For BP (zinc blende), I searched for the strain along [001] under uniaxial stress that gives a band gap of 1.080 eV within 0.010 eV, using calculations with PBE+D3(BJ) in CP2K. My calculations are limited to the settings 0, +0.8, +1.6 and +2.4 %.

The first calculation was at +0.8 %, and the result was 1.175 eV. The first result was too high. To see which direction would bring it down, I also calculated at +2.4 % and got 1.050 eV. Between +0.8 % and +2.4 % the result passes the target, so I ran +1.6 % next. This gave 1.112 eV. So the search ended here. The settings +1.6 % and +2.4 % are next to each other, and their results bracket 1.080 eV without either being close enough. I report +2.4 % as the closest, with 1.050 eV. Drawing a straight line between the two results, I estimate that the target would be reached at about +2.01 %.